The net spin moment per atom of 12 films with (100) faces is not yet known. One with 1.208 μB, within 0.080 μB, is wanted. They are calculated one at a time with PBE in Quantum ESPRESSO 7.5.

For each candidate, the density of states near the Fermi level is already known from earlier calculations. The values follow.

| candidate | crystal structure | film | DOS within 0.2 eV of the Fermi level (states/eV per atom) |
|---|---|---|---|
| Fe2CoNi(100) | I4/mmm | 3.6 Å | 1.27 |
| LiLaVO4(100) | P4/nmm | 5.7 Å | 0.21 |
| NbMnO4(100) | I-4m2 | 5.9 Å | 0.14 |
| TiVO4(100) | Cmmm | 9.8 Å | 0.34 |
| Ni2Pt(100) | Immm | 6.7 Å | 1.62 |
| Fe2Co(100) | Fmmm | 4.3 Å | 1.34 |
| MnFeGe4(100) | – | 9 Å, Ge at the surface | 0.72 |
| FePd3(100) | Pmmn | 4.4 Å | 0.97 |
| LaCoSi(100) | P4/nmm | 10.1 Å | 0.56 |
| V2SeO3(100) | – | 9 Å, Se at the surface | 0.46 |
| Ti3CuSi2(100) | – | 10 Å, Cu at the surface | 0.79 |
| FeCoB2(100) | Pmn2_1 | 6.0 Å | 0.63 |

For films with (100) faces, earlier results link density of states near the Fermi level and net spin moment per atom. A higher density of states near the Fermi level usually comes with a larger net spin moment per atom. The next candidate is chosen on this basis. The search starts with TiVO4(100), whose net spin moment per atom is 0.167 μB. The result is below the target, so a crystal with a higher density of states near the Fermi level comes next. This is FePd3(100), with 0.97 states/eV per atom. Its result is 1.070 μB. Since this falls short of the target, the search moves to a higher density of states near the Fermi level. Fe2Co(100) has 1.34 states/eV per atom and gives 2.509 μB. That is too high. The next candidate has a lower density of states near the Fermi level. It is Fe2CoNi(100), at 1.27 states/eV per atom, and it gives 2.101 μB. Nothing was found in four runs. By the search rule and the results so far, the density of states near the Fermi level of the wanted crystal lies between 0.97 states/eV per atom and 1.27 states/eV per atom. No candidate left to try falls there. The closest was FePd3(100)'s, 1.070 μB.